Target: a volume per atom of 29.34 Å³ for Bi4Te3S3 (R3m), with a tolerance of 0.07 Å³. The setting to vary is the biaxial strain in the (001) plane, and the calculations use PBE+D3(BJ) in VASP. We can only run the calculations at 0, +1.5, +3 and +4.5 %.

The search opens with a run at 0 %, which gives 29.16 Å³. So far the result is too low. We know that stretching a crystal usually gives it more volume, so the next run uses +1.5 %. It gives 29.53 Å³. The target of 29.34 Å³ lies between the results for 0 % and +1.5 %, which are neighbouring settings, but neither result is within the tolerance. The closest is 0 %, with 29.16 Å³. A straight line between the two results reaches the target at about +0.7 %.